Candidates come from a set of 11 crystals of space group P-6m2, and PBEsol calculations in GPAW give the density of states near the Fermi level of each in turn until one reaches 0.436 states/eV per atom, within 0.020 states/eV per atom. The crystal structures come from a prior relaxation with r2SCAN.

The table below lists the known mean atomic mass for every candidate.

\begin{tabular}{lr}
\hline
candidate & mean atomic mass (u) \\
\hline
SnPb & 163.0 \\
Cd3BiSbAs2 & 116.8 \\
TaVC2 & 64.0 \\
SrAlSi & 47.6 \\
CoCu7 & 63.0 \\
Be3InBi2P & 84.4 \\
Ta2Nb2VN5 & 66.9 \\
Cu7Ag & 69.1 \\
GeSn & 95.7 \\
Be3InSb2P & 59.5 \\
Cd3BiAs2P & 103.9 \\
\hline
\end{tabular}

Among crystals of space group P-6m2, a higher mean atomic mass mostly goes with a lower density of states near the Fermi level, according to earlier results. The search uses this to choose among the candidates.

We start with Be3InBi2P, which gives 0.352 states/eV per atom.

This is too low, so the next candidate has a lower mean atomic mass: Cu7Ag, at 69.1 u. It gives 0.299 states/eV per atom.

For Cu7Ag, the rule of thumb fails: the result moves away from the target. The mean atomic mass is therefore only a rough guide, and we keep searching. Since the value is too low, the next choice is SrAlSi, with a lower mean atomic mass of 47.6 u. The calculation returns 0.422 states/eV per atom.

With this result, the crystal matches the target, and the search finishes.